For Al2GaInN4 (Pm), the question is which strain along [100] under uniaxial stress yields a minimum direct gap of 2.90 eV within 0.01 eV. Calculations with GLLB-SC, carried out in GPAW 26.7.0, provide the answer. Before these calculations, the crystal structures had been relaxed with PBEsol. Calculations are available only at the following settings: -0.75, 0, +0.75 and +1.5 %.

A first calculation at -0.75 % gives a value of 3.05 eV.

A value that is too high at the very end of the range leaves only one direction open. The search accordingly moves to 0 %, where the result is 2.98 eV.

The last two runs, joined by a straight line, point to roughly +0.86 %. At +0.75 %, the closest setting available, the value is 2.91 eV.

With the result now inside the tolerance, the search ends. It required three runs in all.